The question here is at which isotropic strain the band gap of Cu2ZnSnS4 (I-4) comes to 0.41 eV, to within 0.01 eV. Calculations with r2SCAN in the unnamed code are used to find it. Only the following settings can be computed: -5.5, 0, +0.53 and +0.71 %.

A first run at 0 % gives a value of 0.47 eV.

The result exceeds the target, and we do not yet know which way to go. So we try +0.71 %, where the value is 0.41 eV. Since this falls within the tolerance, the search ends after two runs.